**Tuning the volume per atom of NiAs2 (C2/c) by strain along [001] under uniaxial stress**

We looked for the strain along [001] under uniaxial stress at which NiAs2 (C2/c) has a volume per atom of 18.185 Å³, to within 0.010 Å³, using PBE in SIESTA. Runs were only possible at 0, +1, +2 and +3 %.

We started at 0 %, which gave 18.015 Å³. Because stretching a crystal usually gives it more volume and the last result was too low, the next setting followed directly: +1 %. Its run gave 18.101 Å³. A straight line through the last two runs reached the target at about +2.0 %. The nearest available setting was +2 %, which gave 18.180 Å³. This was within the tolerance, so the search ended after three runs.

The following table lists the runs in the order in which they were done.

```
strain (%)  volume per atom (Å³)
0                         18.015
1                         18.101
2                         18.180
```